The search covers 15 crystals of three elements. Target: a minimum direct gap of 3.050 eV, tolerance 0.100 eV. Each candidate is calculated separately with rev-vdW-DF2 in CP2K. For each candidate, mean nearest-neighbour distance is already available from earlier calculations:

```json
[
  {"candidate": "Na3SbS4", "structure": "I-43m", "mean nearest-neighbour distance (Å)": 2.5942},
  {"candidate": "Pt2SnS6", "structure": "P-3m1", "mean nearest-neighbour distance (Å)": 2.4768},
  {"candidate": "BaLiP", "structure": "P-6m2", "mean nearest-neighbour distance (Å)": 2.8273},
  {"candidate": "La2Ti2O7", "structure": "Cmc2_1", "mean nearest-neighbour distance (Å)": 1.9815},
  {"candidate": "AlBN2", "structure": "R3m", "mean nearest-neighbour distance (Å)": 1.6511},
  {"candidate": "B3Sb2As", "structure": "Imm2", "mean nearest-neighbour distance (Å)": 2.1630},
  {"candidate": "MgCO3", "structure": "R-3c", "mean nearest-neighbour distance (Å)": 1.4690},
  {"candidate": "ZnCd3Se4", "structure": "P3m1", "mean nearest-neighbour distance (Å)": 2.6061},
  {"candidate": "ZrSn3Se8", "structure": "P-3m1", "mean nearest-neighbour distance (Å)": 2.7581},
  {"candidate": "SrZrO3", "structure": "Pnma", "mean nearest-neighbour distance (Å)": 2.1972},
  {"candidate": "GeSnO2", "structure": "P4/nmm", "mean nearest-neighbour distance (Å)": 2.1883},
  {"candidate": "Pb2SeS", "structure": "P4/nmm", "mean nearest-neighbour distance (Å)": 3.0295},
  {"candidate": "WMoS4", "structure": "Pmma", "mean nearest-neighbour distance (Å)": 2.4103},
  {"candidate": "CsAg2Cl3", "structure": "Cmcm", "mean nearest-neighbour distance (Å)": 2.7436},
  {"candidate": "GeSnSe2", "structure": "Pmc2_1", "mean nearest-neighbour distance (Å)": 2.6613}
]
```

Among crystals of three elements, mean nearest-neighbour distance and minimum direct gap mostly move in opposite directions in earlier results: a larger mean nearest-neighbour distance goes with a smaller minimum direct gap. The search uses this.

MgCO3 is calculated first. Its minimum direct gap is 5.513 eV. The result is above the target, so the next candidate has a larger mean nearest-neighbour distance: GeSnO2, at 2.1883 Å. It gives 1.968 eV. A straight line through the last two results places the target at a mean nearest-neighbour distance of about 1.9688 Å. Of the remaining candidates, La2Ti2O7 is nearest, at 1.9815 Å, and gives 2.980 eV. The target of 3.050 eV is met by this crystal, and the search stops here.